There are 11 candidates, all of them crystals that contain titanium. We want one with a volume per atom of 15.677 Å³, accurate to 0.200 Å³. The calculations use PET-MAD-S 1.6, run in UPET.

Each candidate's mean atomic mass is given below. These values are known before the search begins.

```
candidate,structure,mean atomic mass (u)
Ti3Ru,Cmcm,61.2
ZrHfTi2N4,Pmm2,52.7
TiTaC2,P6_3mc,63.2
ScTiCN,R3m,29.7
HfTiSi4,P2_1/m,56.4
HfTi3Ge4,Pmmm,76.6
TiAl2N3,Cmcm,24.0
Ti2SiGe,P2/m,49.1
TiTa2W3,P2/m,160.2
Ti3GeC2,P6_3/mmc,40.0
TiNbRu2,P4/mmm,85.7
```

Among crystals that contain titanium, a higher mean atomic mass mostly goes with a larger volume per atom. This is known from earlier results. It helps us choose the next candidate.

1. A first calculation for HfTiSi4 yields a volume per atom of 15.182 Å³.
2. That value is too low. A higher mean atomic mass should help, so we try Ti3Ru (61.2 u). The result is 15.705 Å³.

That is close enough to 15.677 Å³. This crystal is our answer.